The question considered here is at which pressure the Poisson's ratio of CaO (rock salt) reaches 0.2322, to within 0.0020. It is answered by calculations with PBEsol in Quantum ESPRESSO. It should be understood that results can be obtained solely at 0, 4, 8, 12 and 16 GPa.

The first run, at 0 GPa, gives 0.2187. The next run uses 4 GPa and gives 0.2334. It was chosen because the first run, at a setting at one end of the range, had given a value that was too low, which left only settings on one side. This value lies within the tolerance, so no further runs are needed. Interpolated between the runs, the exact target of 0.2322 lies at approximately 3.67 GPa.